It was to be determined at which biaxial strain in the (001) plane the density of GdFePt (Imma) comes to 12.40 g/cm³ within 0.02 g/cm³. Calculations were performed with UPET 0.3.1 at the PET-OMat-S level. The accessible settings are restricted to -1.2, 0, +1.2 and +2.4 %, and no runs are possible at any other value.

The search was started at 0 %. The result was 12.68 g/cm³. So far the result is too high. It is known that stretching a crystal usually lowers its density. Accordingly, +1.2 % is chosen as the next setting, and 12.53 g/cm³ is obtained. Drawing a straight line through the last two points yields about +2.2 % for the target. The next run was therefore performed at +2.4 %, giving 12.39 g/cm³. This lies within the tolerance, and the search is ended.